# Finding a crystal with a chosen elastic constant C44 among crystals that contain cadmium

Which of these 12 crystals that contain cadmium has an elastic constant C44 of 57 GPa, within 2 GPa? The elastic constant C44 is calculated for one candidate at a time with SevenNet-l3i5 in SevenNet 0.13.0. From earlier calculations, we already know the formation energy of every candidate. The table lists them.

| candidate | structure | formation energy (eV/atom) |
|---|---|---|
| MgGa3InCdO8 | R3m | −1.80 |
| Cd3SiO | Pm-3m | 0.00 |
| Mn3ZnCd2Te6 | P312 | −0.15 |
| Cd6Se5S | R3 | −0.63 |
| MgZnCd2S4 | P3m1 | −0.86 |
| ZnGa4CdO8 | F-43m | −1.69 |
| Cd4Hg2TeSe5 | P3m1 | −0.46 |
| Mg2ZnCdO4 | R3m | −1.90 |
| MgZnCdSe3 | P3m1 | −0.85 |
| Zn2CdHgS4 | P3m1 | −0.57 |
| Ga2CdSiO6 | P-6m2 | −1.48 |
| CdAuSn2 | P-6m2 | −0.07 |

Earlier results for crystals that contain cadmium show that those with a higher formation energy mostly have a lower elastic constant C44. We use this to choose the next candidate.

Candidate one is Ga2CdSiO6, which gives 17 GPa. That is too low, so next is a crystal with a lower formation energy. This is Mg2ZnCdO4, at −1.90 eV/atom, and it gives 58 GPa. This is the one. No further candidates are needed.